From 13 crystals of space group Pm, a crystal is to be identified whose density is 9.33 g/cm³, within 0.30 g/cm³. The density is obtained one candidate at a time from PBE calculations in CP2K.

Already known for all candidates is the mean atomic mass, listed in the table below.

| candidate | mean atomic mass (u) |
|---|---|
| Ir4Si3Ge | 116 |
| NiPdRu6Si4 | 74 |
| MoSnO5 | 42 |
| HfPt3Si4 | 110 |
| Si4Ge11Sn | 64 |
| Hf2PtWSi4 | 106 |
| Ti3CoSi4 | 39 |
| Ti2CoCu | 55 |
| Ni2PdPtGe4 | 89 |
| CoPd3Si2Ge2 | 72 |
| CoNiPd2Ge4 | 78 |
| Ni2IrRuSi4 | 65 |
| CoPtIr2Si4 | 94 |

The choice is guided by earlier results for crystals of space group Pm: where the mean atomic mass is higher, the density is mostly higher as well. The first candidate is HfPt3Si4, whose density comes out as 11.17 g/cm³. Since the value is too high, a candidate with a lower mean atomic mass is chosen, namely CoPtIr2Si4 (94 u). The calculation gives 11.09 g/cm³. The result lies above the target. The next choice is therefore CoNiPd2Ge4, whose mean atomic mass of 78 u is lower. Its result is 8.50 g/cm³. The last two results, joined by a straight line, point to a mean atomic mass of about 83 u. The nearest candidate left is Ni2PdPtGe4 (89 u), which gives 9.56 g/cm³. The result matches the target of 9.33 g/cm³ within the tolerance, so this crystal is the one looked for, found after four runs.